I want to find which of 10 crystals of space group P6_222 has a volume per atom of 36.18 Å³, within 0.60 Å³. I calculate the volume per atom for one candidate at a time with PBE in the unnamed code.

For each candidate I already have the mean atomic mass:

| candidate | mean atomic mass (u) |
|---|---|
| B2Br | 33.84 |
| NbSi2 | 49.69 |
| GaN | 41.87 |
| Hg | 200.59 |
| VSi2 | 35.70 |
| SiC | 20.05 |
| MgO | 20.15 |
| TaSi2 | 79.04 |
| InAs | 94.87 |
| MoSi2 | 50.71 |

For crystals of space group P6_222, earlier results suggest that when the mean atomic mass is higher, the volume per atom is mostly larger as well. That guides my next pick.

1. Starting with VSi2, I get a volume per atom of 12.77 Å³.
2. To bring the value up I chose InAs, whose mean atomic mass of 94.87 u is higher. Its result is 26.55 Å³.
3. Below target. Next candidate: Hg, mean atomic mass 200.59 u, which is higher. It gives 36.33 Å³.

Close enough to 36.18 Å³. This is the one.